The task is to bring the density of CdTe (zinc blende) to 5.61 g/cm³, within 0.01 g/cm³, by changing the strain along [111] under uniaxial stress. Each run is a PBE calculation in the unnamed plane-wave code. The available settings are -4.5, -3, -1.5 and 0 %. Runs at any other setting are not possible.

Our first calculation is at 0 %. It yields 5.50 g/cm³.
From physics we know that stretching a crystal usually lowers its density. The current value is too low, so we move to -3 %. The result is 5.57 g/cm³.
A straight line through the last two runs reaches the target at about -4.7 %. The nearest available setting is -4.5 %. It gives 5.61 g/cm³.
It is within the tolerance. So three runs were enough to reach the target.